# Finding a crystal with a chosen formation energy among crystals of space group Pmm2

The aim is to find, among 13 crystals of space group Pmm2, one with a formation energy of -1.11 eV/atom within 0.04 eV/atom. Candidates are calculated one at a time with PBE in SIESTA. Values of mean nearest-neighbour distance from prior calculations are available for all candidates:

| candidate | mean nearest-neighbour distance (Å) |
|---|---|
| InCuAg2 | 2.85 |
| In4As3P | 2.64 |
| HfCrN2 | 2.14 |
| FeCoPd | 2.52 |
| NbCo2Ru | 2.61 |
| TiAlSb2O6 | 1.94 |
| Ti3NbSi2Ge2 | 2.71 |
| ZrTa3Si4 | 2.63 |
| Cd3Pt3Pb2 | 2.88 |
| MnNi2Pt | 2.56 |
| MgHgTeSe | 2.69 |
| Ti2Mo2CN3 | 2.12 |
| In2NiAu4Sn | 2.79 |

The choice is guided by earlier results for crystals of space group Pmm2: in these, a larger mean nearest-neighbour distance mostly accompanies a higher formation energy. The calculation for TiAlSb2O6, the first candidate, gives a formation energy of -1.99 eV/atom. The value lies below the target. The next candidate has a larger mean nearest-neighbour distance: FeCoPd, at 2.52 Å, which gives -0.02 eV/atom. The last two results, joined by a straight line, point to a mean nearest-neighbour distance near 2.20 Å. The closest remaining candidate, HfCrN2 (2.14 Å), gives -1.08 eV/atom. The crystal therefore meets the requirement, and the search stops after three runs.